# Target band gap among crystals that contain antimony

The question here is which of the 11 crystals that contain antimony comes to a band gap of 3.6 eV, to within 0.1 eV. Calculations are done one candidate at a time, with HSE06@PBE in GPAW 26.7.0. All structures were relaxed with r2SCAN in an earlier step, and were not relaxed again for these calculations.

Each candidate's mean atomic mass, known in advance, is as follows.

| candidate | structure | mean atomic mass (u) |
|---|---|---|
| Sr6Li2SbAsO12 | R-3 | 42 |
| Li2NbSbO6 | P4/m | 32 |
| RbSb2 | C2/m | 110 |
| Zr2SbAs3S12 | Pm | 51 |
| Al2Ga3Sb5 | C2 | 87 |
| Al12SbAs2P9 | Cm | 36 |
| TaBi2SbO8 | Pmmm | 71 |
| Ta2SbAsO8 | P1 | 57 |
| Al4SbAs3 | P-43m | 57 |
| Ga4SbAsP2 | Cm | 67 |
| AlGaSbAs | R3m | 73 |

Among crystals that contain antimony, a higher mean atomic mass has mostly gone with a smaller band gap in earlier results. The search used this as a guide.

Al4SbAs3 is calculated first and gives 1.3 eV.

As the result falls short of the target, the next candidate has a lower mean atomic mass. Li2NbSbO6 (32 u) yields 3.5 eV.

This crystal is therefore the one sought, and the search ends here.